Searching among crystals of two elements for a given volume per atom

The goal is a volume per atom of 21.7 Å³, to within 0.4 Å³, among 10 crystals of two elements. Candidates are calculated one after another with r2SCAN in VASP.

The mean atomic mass of each candidate, known beforehand, is listed below.

<table>
<tr><th>candidate</th><th>structure</th><th>mean atomic mass (u)</th></tr>
<tr><td>Pd2B</td><td>Pnnm</td><td>74.55</td></tr>
<tr><td>Rh3Sb</td><td>Cu3Au type</td><td>107.62</td></tr>
<tr><td>Ni4B3</td><td>Pnma</td><td>38.17</td></tr>
<tr><td>GeO2</td><td>C222_1</td><td>34.88</td></tr>
<tr><td>Nb3Cu4</td><td>I4/mmm</td><td>76.13</td></tr>
<tr><td>InTe</td><td>I4/mmm</td><td>121.21</td></tr>
<tr><td>Zn9Cd</td><td>Amm2</td><td>70.08</td></tr>
<tr><td>AlO</td><td>I4/mmm</td><td>21.49</td></tr>
<tr><td>HfGe2</td><td>Cmcm</td><td>107.92</td></tr>
<tr><td>TiAl</td><td>P4/nmm</td><td>37.42</td></tr>
</table>

The mean atomic mass serves as a guide here, since earlier results for crystals of two elements show that a higher mean atomic mass mostly comes with a larger volume per atom.

Rh3Sb comes first and gives 15.2 Å³. The result is below the target. We move to a higher mean atomic mass and take InTe (121.21 u), which gives 30.2 Å³. Linear estimate: mean atomic mass ≈ 113.51 u. Closest remaining candidate: HfGe2, at 107.92 u. Result: 17.7 Å³. Outcome after three runs: no hit. The expected range for the mean atomic mass is 107.92 u to 121.21 u, and no candidate left untried lies in it. The value for HfGe2 came closest, at 17.7 Å³.